## Finding the pressure at which InB3As2N2 (R3m) reaches a target mean nearest-neighbour distance

We now ask at which pressure the mean nearest-neighbour distance of InB3As2N2 (R3m) reaches 1.7496 Å, to within 0.0020 Å, and we answer this with calculations using GFN1-xTB in tblite 0.8.0. The only settings at which we can run the calculation are 0, 4, 8, 12 and 16 GPa.

We begin at 0 GPa, where the calculation yields 1.7652 Å. To correct a value that is too high, we use the fact that pressure usually brings the atoms closer together. It points to 4 GPa as the next setting, for which we find 1.7570 Å.

Fitting a straight line to the last two points, we expect the target at about 7.6 GPa, so the next run is at 8 GPa, the nearest available setting. It yields 1.7485 Å. Since this is within the tolerance of the target, the search ends at this point.